### Finding a crystal with a chosen electron affinity among films with (010) faces

Which of these 8 films with (010) faces has an electron affinity of 3.3 eV, within 0.1 eV? The electron affinity is calculated for one candidate at a time with PW91 in SIESTA 5.4.2. Before the calculations, each structure was relaxed with PBE. For reference, the table below gives the band gap of the candidates, taken from earlier calculations.

```
candidate          crystal structure    film  band gap (eV)
Al3Ga2Sb3As2(010)                 Cm   4.3 Å          1.563
AlGa2As3(010)                   Imm2   6.1 Å          0.391
GeSe2(010)                      Fdd2  22.1 Å          1.035
Ba6SiGeI4(010)                  Fdd2  10.7 Å          0.725
Sc2Se3(010)                     Pnma   5.7 Å          1.306
GeSnO4(010)                     Cmmm  13.3 Å          0.722
Ti2N2O(010)                   Cmc2_1  12.1 Å          1.936
HfVO4(010)                        Pc   9.9 Å          0.160
```

We can use a trend seen before in films with (010) faces: a larger band gap mostly comes with a smaller electron affinity. It points to the next candidate.

1. We start with Sc2Se3(010) and get 4.5 eV.
2. That is too high, so next is a crystal with a larger band gap. This is Ti2N2O(010), at 1.936 eV, and it gives 2.4 eV.
3. The linear estimate is a band gap of about 1.666 eV. Al3Ga2Sb3As2(010), whose band gap is 1.563 eV, comes nearest and gives 3.5 eV.

The window for the band gap is 1.563 eV to 1.936 eV, based on the results so far and the rule guiding the search. Checked against the untried candidates, it comes up empty. The nearest value we found was 3.5 eV, for Al3Ga2Sb3As2(010). The search ends without a match.